Among 13 films with (11-20) faces, I look for one with an electron affinity of 3.1 eV, within 0.1 eV, calculating one candidate at a time with PBE in VASP. We already have the band gap for every candidate from earlier calculations. They are:

| candidate | crystal structure | film | band gap (eV) |
|---|---|---|---|
| GaAlP2(11-20) | R3m | 3.9 Å | 2.076 |
| Mg3ZnO4(11-20) | R-3m | 6.0 Å | 1.405 |
| CuAgBr2(11-20) | R3m | 6.3 Å | 1.704 |
| InAlSb2(11-20) | R3m | 6.8 Å | 0.190 |
| Hg5Te2Se2S(11-20) | R3m | 9.0 Å | 0.673 |
| CdPbSeS(11-20) | R3m | 4.2 Å | 1.924 |
| AlGa2N3(11-20) | P3m1 | 8.0 Å | 1.586 |
| Al3SbAs2(11-20) | P3m1 | 8.3 Å | 0.934 |
| BaGeF6(11-20) | R-3m | 11.2 Å | 5.519 |
| Si3Sn(11-20) | P3m1 | 4.1 Å, H-capped | 2.635 |
| In2AsP(11-20) | R3m | 10.7 Å | 0.794 |
| Ga2In3As4P(11-20) | R3m | 6.3 Å | 0.523 |
| Cd5Se4S(11-20) | R3m | 8.7 Å | 1.402 |

The choice follows a trend from earlier results for films with (11-20) faces: a larger band gap mostly comes with a smaller electron affinity.

My first calculation is for Al3SbAs2(11-20) and gives 4.2 eV.

The value is too high. Next is Si3Sn(11-20), with a larger band gap of 2.635 eV, and it gives 2.9 eV.

The linear estimate from the last two results points to a band gap of about 2.373 eV. GaAlP2(11-20) is nearest among those left, with 2.076 eV, and comes out at 3.7 eV.

After three runs, the search ends without a match. The results so far and the rule behind the search point to a crystal with a band gap between 2.076 eV and 2.635 eV, but none of the untried candidates lies in that range. The closest value comes from Si3Sn(11-20), at 2.9 eV.